# Search over strain along [11-20] under uniaxial stress for a chosen volume per atom of SrBi2O6 (P-31m)

Goal: find the strain along [11-20] under uniaxial stress that brings the volume per atom of SrBi2O6 (P-31m) to 16.112 Å³, give or take 0.005 Å³. Method: r2SCAN, code: VASP. Only 0, +1, +2 and +3 % are available as settings for a run.

Starting point: +1 %, which gives 16.150 Å³. The current result is too high. It helps to recall that stretching a crystal usually gives it more volume. Following that, we moved to 0 %, with a result of 16.114 Å³. That is close enough to 16.112 Å³ to count, so the search ends after two runs.